# Finding the biaxial strain in the (110) plane that gives Sr2HfRuO6 (P4/mmm) the volume per atom we want

The question was at which biaxial strain in the (110) plane the volume per atom of Sr2HfRuO6 (P4/mmm) reaches 12.7 Å³, within 0.1 Å³. I answered it with PBE calculations in VASP. The setup allows runs at -3, -1.5, 0, +1.5 and +3 %, but not at any other setting.

Starting at 0 %, the calculation gave 13.3 Å³.

With the current value too high, and given that stretching a crystal usually gives it more volume, the sensible next step was -1.5 %. It produced 13.0 Å³.

The last two runs, joined by a straight line, point to roughly -3.0 %. I used -3 %, the closest available, and it gave 12.7 Å³.

That was close enough, so the search ended after three runs.